## Locating a wanted bulk modulus among crystals that contain silicon

Calculations with PET-MAD-S 1.6 in UPET search 12 crystals that contain silicon for a bulk modulus of 68.0 GPa, within 7.0 GPa, one candidate at a time.

For each candidate, earlier calculations already provide the volume per atom. The following table summarises these values.

| candidate | structure | volume per atom (Å³) |
|---|---|---|
| MoSi2 | P6_222 | 13.24 |
| ZrTaSi2 | P2_1/m | 16.20 |
| Si8Ge7C | Pm | 19.92 |
| Mg4SiGe3N8 | P1 | 11.46 |
| Si6Ge7Sn | R3m | 22.37 |
| W5Si2Ge | Ima2 | 14.48 |
| ZrHf3Si4C8 | Cm | 12.70 |
| SiGePb4C2 | Pm | 24.85 |
| Si12GeC3 | I-4m2 | 16.09 |
| Zr3VRu3Si2 | P-62m | 16.23 |
| TaWSiC | P3m1 | 13.07 |
| Si3GeSn2 | I-4m2 | 25.31 |

The search draws on a trend among crystals that contain silicon: in earlier results, those with a larger volume per atom mostly show a lower bulk modulus. For the first candidate, ZrHf3Si4C8, the calculation gives 174.9 GPa. To bring the result down, the next candidate is Si8Ge7C, whose volume per atom of 19.92 Å³ is larger. It gives 85.1 GPa. A linear estimate calls for a volume per atom of about 21.29 Å³. The nearest candidate still untried is Si6Ge7Sn, at 22.37 Å³, and its result is 73.5 GPa. With this result, the search has found the crystal it looks for.